At which strain along [001] under uniaxial stress does the minimum optical phonon frequency of TiBrN (Pmmn) reach 84.2 cm⁻¹, within 0.4 cm⁻¹? Calculations with vdW-DF-C09 in SIESTA answer this. Runs are possible only at -4.5, -3, -1.5 and 0 %.

The first run, at 0 %, gives 74.0 cm⁻¹.

The first run at an extreme setting gave a value that was too low. This leaves settings on one side only. We therefore try -3 %. The result is 82.8 cm⁻¹.

The last step went the right way but not far enough. The next run goes further, to -4.5 %. It gives 83.9 cm⁻¹.

This is within the tolerance of the target, 84.2 cm⁻¹. The search ends here, after three runs.